# Selecting from crystals that contain ruthenium by mean nearest-neighbour distance

The target is a mean nearest-neighbour distance of 2.1038 Å, with a tolerance of 0.0300 Å, among 10 crystals that contain ruthenium. Each candidate is calculated in turn with MACE-MPA-0 in MACE. Known values of mean atomic mass for all candidates are listed here.

| candidate | structure | mean atomic mass (u) |
|---|---|---|
| Al6NiPt2Ru3 | Cmmm | 76.2 |
| TiRuO4 | Cmmm | 35.5 |
| Ru2C3 | P6_3/mmc | 47.6 |
| Hf2NiRu | P4/mmm | 129.2 |
| PtRu | P-6m2 | 148.1 |
| V2Ir3Ru3 | R-3m | 122.7 |
| RuWMoO8 | Cm | 46.3 |
| RuPbO3 | Imma | 71.3 |
| Ni2RuSi | Heusler | 61.6 |
| PtRu2 | CdI2 type | 132.4 |

Earlier results for crystals that contain ruthenium show that those with a higher mean atomic mass mostly have a larger mean nearest-neighbour distance. This guides the choice of candidates. The first candidate is PtRu2, and its mean nearest-neighbour distance comes out as 2.6361 Å. That is too high, so a crystal with a lower mean atomic mass comes next: RuPbO3, with 71.3 u. It gives 2.1208 Å. With this result, the search has found its crystal.